To find which of 11 crystals that contain cadmium reaches a density of 5.4 g/cm³ within 0.1 g/cm³, the candidates are calculated one after another with the unnamed code at the PBEsol level. The following table records the mean atomic mass, already known for every candidate.

| candidate | structure | mean atomic mass (u) |
|---|---|---|
| Mg2Cd3S5 | I-4m2 | 55 |
| LiCdPd5Pt | P4/mmm | 106 |
| CdHg4S5 | R3m | 108 |
| Mg3CdTe4 | Pm | 87 |
| CdCuAgGeTe4 | I-4 | 108 |
| La2TiCdO6 | Fm-3m | 53 |
| Al3GaCd4As4S4 | R3m | 64 |
| MgCd3Se2S2 | P3m1 | 73 |
| MnCdTeSe | Cm | 93 |
| Li2CdSiO4 | Pmn2_1 | 27 |
| MgZnCd2TeS3 | Pm | 67 |

Among crystals that contain cadmium, earlier results indicate that a higher mean atomic mass mostly goes together with a higher density, which served as a guide in selecting the next candidate.

Beginning with MgCd3Se2S2, one obtains a density of 4.7 g/cm³. Because the last value is too low, Mg3CdTe4 is chosen next for its higher mean atomic mass of 87 u, yielding 4.3 g/cm³. Contrary to the guiding rule, the result for Mg3CdTe4 lies further from the target, so factors other than the mean atomic mass also play a part. Because the last value is too low, LiCdPd5Pt is chosen next for its higher mean atomic mass of 106 u, yielding 11.9 g/cm³. A straight line through the last two results puts the target at a mean atomic mass of about 90 u. Of the remaining candidates, MnCdTeSe comes nearest with 93 u, and it gives 5.4 g/cm³. This value matches the target of 5.4 g/cm³ within the tolerance, so this crystal is the one sought.